I want to know at which pressure the minimum direct gap of LaScO3 (P3m1) reaches 4.00 eV, within 0.01 eV. I answer this with optB86b-vdW calculations in VASP 6.6.1. The crystal structures were relaxed beforehand with r2SCAN, not with the method used here. The available runs cover 0, 4, 8 and 16 GPa and nothing in between.

I start at 0 GPa and get 3.72 eV. My first run used a setting at one end of the available range, and the value came out too low. That left only the settings on one side. I ran 8 GPa next, and it gave 3.93 eV. That moved toward the target without reaching it. Next is 16 GPa, further on, which gives 4.00 eV. This result meets the target within the tolerance, and three runs were enough.